### Matching a target longitudinal speed of sound of Zn4Te3Se (P-43m) through adjustment of the share of Te replaced by S

The aim is to determine the share of Te replaced by S at which the longitudinal speed of sound of Zn4Te3Se (P-43m) reaches 3.933 km/s to within 0.060 km/s. The question is addressed through calculations with PBEsol in VASP. Runs were possible at 0, 33.3, 66.7 and 100 % only, and the discussion below is confined to these settings.

Beginning at 33.3 %, the first run returns 4.218 km/s. As the value exceeds the target and the direction of change is not yet known, a second run is carried out at 100 %. It gives 5.138 km/s. A linear estimate based on the last two runs places the target near 13 %. The closest setting that can be used is 0 %, and there the result is 3.899 km/s. At 0 %, the calculation gives 3.899 km/s, which satisfies the target of 3.933 km/s. In total, three runs were required.